Mo4Se7S (P3m1): minimum direct gap as a function of biaxial strain in the (0001) plane

Calculations with PBE+D3(BJ), performed in VASP 6.6.1, were used to establish at which biaxial strain in the (0001) plane the minimum direct gap of Mo4Se7S (P3m1) came to 1.182 eV within a tolerance of 0.008 eV. Runs were possible only at the following settings: -1.5, -1, -0.5 and 0 %.

A first calculation was carried out at −1 % and gave 1.121 eV. The value was below the target. To establish the direction of change, a second run was made at 0 %, and it gave 1.010 eV. The last two results, joined by a straight line, pointed to roughly −1.55 %. Since −1.5 % was the nearest available setting, the run was made there, giving 1.180 eV. The value was within the tolerance, so the search concluded after three runs.